This part looks for a crystal among 11 sheets that contain selenium whose electron affinity is 4.817 eV, with a tolerance of 0.060 eV. Candidates are calculated one after the other with LDA, using CP2K 2026.2. For the relaxation of the crystal structures, r2SCAN+D3(BJ) was used, a different method from the one behind these values.

Earlier calculations give the band gap for every candidate, as shown in the following table.

| candidate | form | band gap (eV) |
|---|---|---|
| Mo5Te2Se8 | 2 layers | 1.1 |
| ScSiSe3 | single layer | 1.2 |
| Sb6Te7Se2 | 2 layers | 0.5 |
| ZrSn3Se8 | 2 layers | 0.2 |
| AlIn3Se4 | single layer | 1.5 |
| MoSeS | 3 layers | 1.0 |
| AgBiP2Se6 | 2 layers | 1.2 |
| InSe | 2 layers | 0.9 |
| GaSe | 2 layers | 1.4 |
| Bi2Sb2Te5Se | 3 layers | 0.3 |
| ZrSeS | single layer | 0.5 |

For sheets that contain selenium, previous calculations suggest that a larger band gap usually goes together with a smaller value of the electron affinity. The search made use of this trend.

ZrSeS is calculated first, with a result of 5.569 eV. Since the result is above the target, a crystal with a larger band gap is chosen next. This is MoSeS, whose band gap is 1.0 eV, and it gives 4.175 eV. A linear estimate points to a band gap of about 0.8 eV. Among the remaining crystals, InSe is closest (0.9 eV). For it, 4.849 eV is found. This result is close enough to the target of 4.817 eV, so the search ends with this crystal after three runs.